Here is how I searched 12 crystals of space group Pm for a density of states near the Fermi level of 0.46 states/eV per atom, within 0.01 states/eV per atom. The runs used r2SCAN+rVV10 in VASP, one candidate at a time. I didn't relax the structures with the method used here. They had been relaxed with PBE beforehand. Here are the candidates with their known mean atomic masses:

| candidate | mean atomic mass (u) |
|---|---|
| Ni3Pd2PtSi3 | 74.3 |
| CoNiPd2Ge4 | 77.6 |
| Ti3TaSi4 | 54.6 |
| Ni2Pd2Si3Ge | 60.9 |
| ZrTi2MoSi4 | 49.4 |
| ZrTi3Si4 | 43.4 |
| Co3Ni3Pd2 | 70.7 |
| Ni3IrSi2Ge2 | 71.2 |
| Ti3VSi4 | 38.4 |
| Pd2Pt2Si3Ge | 95.0 |
| Ni3PtSi4 | 60.4 |
| Co2Pd2Si3Ge | 60.9 |

Earlier results for crystals of space group Pm show that those with a higher mean atomic mass mostly have a lower density of states near the Fermi level. I used that to pick the next candidate.

The first candidate was ZrTi2MoSi4. Its density of states near the Fermi level came out at 0.51 states/eV per atom. That is too high, so I picked a crystal with a higher mean atomic mass: Ti3TaSi4, at 54.6 u. It gave 0.46 states/eV per atom. That matches 0.46 states/eV per atom within the tolerance. This is the one. It took two runs.